**Screening crystals that contain phosphorus for a target band gap**

Among 9 crystals that contain phosphorus, we want one with a band gap of 0.490 eV, accepting a deviation of up to 0.050 eV. The candidates are run one by one with PBEsol in GPAW. The crystal structures were relaxed beforehand with r2SCAN, a different method from the one used for these values. The mean atomic mass is already known for each candidate and is listed in the table below.

```
candidate      structure  mean atomic mass (u)
Al2Ga4AsP5            P1                  46.9
Al2AsP                Cm                  40.0
Cd2SiSnP4            I-4                  61.9
In4PN3            P6_3mc                  66.5
Al2InAsP2           Imm2                  50.9
InBPN               P3m1                  42.7
Al2GaIn5Sb5P3         Pm                  87.5
HfPtP2Cl2           P2/m                  84.4
ZrPtP2Cl2           P2/m                  69.9
```

Earlier results for crystals that contain phosphorus show that those with a higher mean atomic mass mostly have a smaller band gap. We use this to guide the choice of candidates.

Our first calculation was for In4PN3. Its band gap is 0.000 eV. Since the value is too low, we picked Al2InAsP2, which has a lower mean atomic mass of 50.9 u. The result is 1.296 eV. Drawing a straight line through the last two results, we expect the target at a mean atomic mass of roughly 60.6 u. Cd2SiSnP4, with 61.9 u, is the nearest remaining candidate and gives 1.094 eV. After three runs, we stop here without a suitable crystal. To meet the target of 0.490 eV, the mean atomic mass should lie between 61.9 u and 66.5 u, as both our results and the search rule indicate. No remaining candidate has mean atomic mass in that interval. The closest we came was In4PN3, with 0.000 eV.